Calculations with MACE-MPA-0 in MACE 0.3.16 are used to determine the pressure at which ZrNbSiGe (Pmm2) has a mean nearest-neighbour distance of 2.6304 Å, to within 0.0020 Å. Calculations are available only at the following settings: 0, 3, 6 and 12 GPa.

We begin at 0 GPa, where the calculation yields 2.6692 Å. The current value is too high, and the physics offers a clear guide here: pressure usually brings the atoms closer together. Following this, the search turns to 6 GPa, where the value is 2.6484 Å. Fitting a straight line to the last two results gives an estimate of about 11.2 GPa. The nearest available choice is 12 GPa, where the calculation returns 2.6307 Å. With the result now inside the tolerance, the search ends. It required three runs in all.